Here the target is a density of states near the Fermi level of 1.6 states/eV per atom, within 0.1 states/eV per atom. There are 11 films that contain rhodium to choose from. We work through them one at a time with PBE in VASP. From earlier calculations we have the mean nearest-neighbour distance of all candidates. The table lists them.

```
candidate     crystal structure                    film  mean nearest-neighbour distance (Å)
RhSi(010)                P2_1/c                   6.9 Å                                2.383
Rh3Mo(0001)            P6_3/mmc                   8.7 Å                                2.604
PtRh(111)                     –  9 Å, Pt at the surface                                2.673
Al2CoRh(110)             P4/mmm                   6.2 Å                                2.487
RhRuO4(001)              P2_1/c                  10.3 Å                                1.924
CuRh(111)                     –  9 Å, Cu at the surface                                2.629
FeRh(110)             CsCl type                   4.3 Å                                2.522
CoRh(11-20)             WC type                   9.3 Å                                2.501
AlRh(110)             CsCl type                  10.6 Å                                2.555
RhIr(110)                  Pmmm                   8.9 Å                                2.690
Pd2Rh(100)                 C2/m                  13.5 Å                                2.706
```

Earlier work on films that contain rhodium helps here. In those crystals, the density of states near the Fermi level mostly rises as the mean nearest-neighbour distance rises. So we pick candidates accordingly.

First up is AlRh(110), with a result of 0.4 states/eV per atom.

The value falls short. We choose Pd2Rh(100) next, since its mean nearest-neighbour distance, 2.706 Å, is larger. It gives 2.3 states/eV per atom.

A straight line through the last two results puts the target at a mean nearest-neighbour distance of about 2.650 Å. Of the candidates left, CuRh(111) comes nearest, at 2.629 Å, and it gave 1.3 states/eV per atom.

The last two results, joined by a straight line, point to a mean nearest-neighbour distance of roughly 2.652 Å. Next: PtRh(111) (2.673 Å), result 1.6 states/eV per atom.

That is the crystal we wanted. It took four runs.